Sheets that contain sulfur and their electron affinities: finding a match

So here's the problem: of 11 sheets that contain sulfur, which one has an electron affinity of 3.09 eV, to within 0.10 eV? We'll compute the electron affinity one candidate at a time, with HSE06@PBE in GPAW. Just so it's clear, the relaxation of the structures was done earlier, with PBE.

From earlier calculations, we already know the band gap of each candidate:

```
candidate	band gap (eV)
Zr2SnS6	1.6
ZrHfSnS6	1.6
Ga3Te2S	2.4
ZrHf2S6	2.2
Pb2SO	2.2
Pt3Se4S2	2.1
WMo2S6	2.3
Sb4Se5S	1.4
S3Br	0.8
MgAu2SiS4	2.8
HfPtS4	1.6
```

Earlier results for sheets that contain sulfur show that those with a larger band gap mostly have a smaller electron affinity. That gives us a way to choose the next candidate.

So we try Sb4Se5S first, and the electron affinity is 4.14 eV. The value is above the target, so we move to Pt3Se4S2, with its larger band gap of 2.1 eV. It gives 4.27 eV. The rule of thumb doesn't hold for Pt3Se4S2: the result got further from the target, so other things matter besides the band gap. We're over the target, so the next candidate should have a larger band gap. MgAu2SiS4 has 2.8 eV, and it comes out at 3.11 eV. So this crystal is the match, and the search ends after three runs.